# Determination of the strain along [11-20] under uniaxial stress at which Zr2Al3C4 (P6_3/mmc) attains a specified uniaxial stress

This record addresses the following question: at which strain along [11-20] under uniaxial stress does the uniaxial stress of Zr2Al3C4 (P6_3/mmc) reach 6.66 GPa, within 0.70 GPa? The answer is determined by calculations with MACE-MPA-0 in MACE. The search is restricted to the computed settings, namely -2, -1, +1 and +2 %.

The first run, at +1 %, gives 3.29 GPa.

As more stretching needs more tensile stress, and the value obtained so far was too low, the search continued with +2 %. The result was 6.28 GPa.

The result is close enough to 6.66 GPa, so no further runs are needed. The search took two runs.